At which pressure does PbTiO3 (cubic perovskite) have a band gap of 1.38 eV, to within 0.01 eV? Calculations with PBEsol in GPAW are used to answer this. As input, the calculations used structures previously relaxed with r2SCAN. The available settings are 0, 4, 8 and 12 GPa, and runs at settings in between are not possible.

The first run, at 0 GPa, gives 1.48 eV. Starting from an end setting gave a result that is too high. The search therefore proceeds in the one direction left open, to 8 GPa, where the result is 1.41 eV. Following a linear estimate from the last two results, the target lies near 11.4 GPa, so the next run is at 12 GPa. It gives 1.38 eV. Being within the tolerance, this result concludes the search.